Search over thickness of a film with (111) faces for a target band gap in SrF2 (fluorite)

Below, the thickness of a film with (111) faces is varied for SrF2 (fluorite) until its band gap lies within 0.01 eV of 6.30 eV. The calculations were done in GPAW with PBE. Keep in mind that runs exist for 6.8, 10.1, 13.5 and 16.9 Å only.

We start at 6.8 Å, which gives 6.21 eV. With the first run at the edge of the range and its value too low, there is just one direction left. We continue with 13.5 Å and obtain 6.30 eV. With this result the target of 6.30 eV is met, and the search ends.